Calculations with SevenNet-0 in SevenNet are used to determine the strain along [1-100] under uniaxial stress at which the volume per atom of CoAg (WC type) equals 14.53 Å³, within 0.01 Å³. Runs can be performed at -3.6, -2.4, -1.2 and 0 %, and at no other setting.

The first run, at 0 %, gives 14.58 Å³. It is known that stretching a crystal usually gives it more volume. As the value was too high, the search moved to -2.4 %, and the result was 14.47 Å³. A straight line through the last two runs reaches the target at about -1.1 %. The nearest available setting is -1.2 %, which gives 14.52 Å³. The result agrees with the target of 14.53 Å³ within the tolerance, so no further runs were made.